**Searching crystals that contain germanium for a wanted minimum direct gap**

We search 13 crystals that contain germanium for a minimum direct gap of 1.472 eV, within 0.100 eV, and calculate the minimum direct gap for one candidate at a time with PBE in Elk. The calculations use crystal structures that we relax beforehand with PBEsol.

The following table gives the mean atomic mass for each candidate, which is known before the search.

| candidate | structure | mean atomic mass (u) |
|---|---|---|
| HfGeO3 | cubic perovskite | 59.8 |
| TiGe | zinc blende | 60.2 |
| ZrGeO3 | cubic perovskite | 42.4 |
| Ge2SnS3 | P3m1 | 60.0 |
| GeO2 | P4_2/mnm | 34.9 |
| HfGeO4 | I-4m2 | 52.5 |
| TiNiGe | half-Heusler | 59.7 |
| Ge2SnTe3 | P3m1 | 107.8 |
| GeS | R3m | 52.3 |
| GeC | wurtzite | 42.3 |
| HfTiGe2O6 | Fm-3m | 46.8 |
| Si3Ge4Sn | P-43m | 61.7 |
| Si2GeC | I-42d | 35.2 |

Earlier results for crystals that contain germanium show that those with a higher mean atomic mass mostly have a smaller minimum direct gap. I use this to guide the choice.

For the first candidate, GeS, we obtain 0.306 eV. The value falls short of the target. We therefore try GeO2, which has a lower mean atomic mass of 34.9 u, and obtain 1.516 eV. This matches 1.472 eV within the tolerance, so the search ends here after two runs.